Using UPET 0.3.1 with PET-OMat-S, I looked for the pressure at which the change in volume per atom of InTe (rock salt) came to −1.92 %, allowing a deviation of 0.30 %. Only the settings 1, 2, 3 and 4 GPa were available for runs, so I could not check anything in between.

My first run was at 3 GPa. It gave −6.41 %.

This was too low. With only one result I could not tell which way to move, so the second run was at 1 GPa, giving −2.00 %.

That was within the tolerance of the target, so the search stopped there.